Here we search 11 crystals of space group Cmmm for a maximum zone-centre phonon frequency without LO shift of 369 cm⁻¹. The tolerance is 20 cm⁻¹. We calculate one candidate after the other with r2SCAN in VASP. From earlier calculations, each candidate has a known bulk modulus. The table collects them.

```
candidate,bulk modulus (GPa)
AlW,211
TaAl,168
GeSn3O8,226
GeSnO4,230
NbAl,154
TiSi,138
NbSi,172
TiMo,184
SiGeO4,283
Si3GeO8,296
VAl,155
```

Earlier results for crystals of space group Cmmm show that those with a higher bulk modulus mostly have a higher maximum zone-centre phonon frequency without LO shift. We use this to guide the choice.

The first candidate is SiGeO4. Its maximum zone-centre phonon frequency without LO shift comes out as 906 cm⁻¹. We are above the target. So we look for a lower bulk modulus. TiMo, at 184 GPa, gives 237 cm⁻¹. The linear estimate from the last two results is a bulk modulus of about 204 GPa. AlW, at 211 GPa, is the nearest one left. Its result is 365 cm⁻¹. This is the crystal we were looking for.